## Finding the share of Sb replaced by As that gives Al5Ga3Sb8 (Cm) a chosen volume per atom

For Al5Ga3Sb8 (Cm), a volume per atom of 24.119 Å³ is targeted, with a tolerance of 0.300 Å³. The share of Sb replaced by As is varied, and each setting is calculated with r2SCAN in VASP. Runs could be carried out at 0, 12.5, 62.5, 75 and 100 % and at no other setting.

A first calculation is made at 100 %. It yields 22.831 Å³. The first run was made at an extreme setting. Its result was too low. This left only the settings on one side as candidates. The next choice was 62.5 %, which gave 25.183 Å³. Drawing a straight line through the last two points places the target near 79 %. At 75 %, the nearest setting, the result is 24.328 Å³. This value is within the tolerance. The search ends after three runs.